At which biaxial strain in the (11-20) plane does the density of SiO2 (P6_222) reach 2.411 g/cm³, within 0.005 g/cm³? Calculations with r2SCAN in VASP answer this. Runs can only be done at -2, -1, 0, +1 and +2 %. Nothing in between is available.

Starting at −2 %, the calculation returns 2.481 g/cm³. So far the result is too high. It is known that stretching a crystal usually lowers its density. This points to −1 % as the next setting, and it gives 2.457 g/cm³.

Joining the last two results by a straight line gives about +0.9 % for the target. At +1 %, the nearest setting, the result is 2.410 g/cm³. That is close enough to the target of 2.411 g/cm³, so the search stops here after three runs.